Screening crystals of four elements for a target minimum direct gap

Which of 8 crystals of four elements reaches a minimum direct gap of 0.915 eV, within 0.070 eV? We compute candidates one by one using PBE in VASP. The table lists the formation energy of every candidate, taken from earlier calculations.

```
candidate           formation energy (eV/atom)
LaLuSc2O6 (P4/mmm)                      -3.137
Ca2TiSiO6 (P4/mmm)                      -2.971
Li3Ta2NbO9 (P-3m1)                      -2.554
CsAu3AsCl (P3m1)                        -0.393
BaPbI2F2 (R-3m)                         -1.922
GaSb2AsP2 (Cm)                           0.052
BaCaTi2O6 (Imm2)                        -3.091
Sc4GaInN6 (C2/m)                        -1.183
```

For crystals of four elements, earlier results link a higher formation energy to a smaller minimum direct gap in most cases. That guides which candidate comes next. We begin the search at BaCaTi2O6, which yields 2.463 eV. That is too high, so we move to a crystal with a higher formation energy: Sc4GaInN6, at -1.183 eV/atom. It gives 1.049 eV. Above target, so a higher formation energy is next: CsAu3AsCl (-0.393 eV/atom) gives 0.828 eV. The search ends with no match after three runs. Judging by the results and the guiding rule, the wanted formation energy lies between -1.183 eV/atom and -0.393 eV/atom, but the untried candidates offer nothing there. The best result remains 0.828 eV for CsAu3AsCl.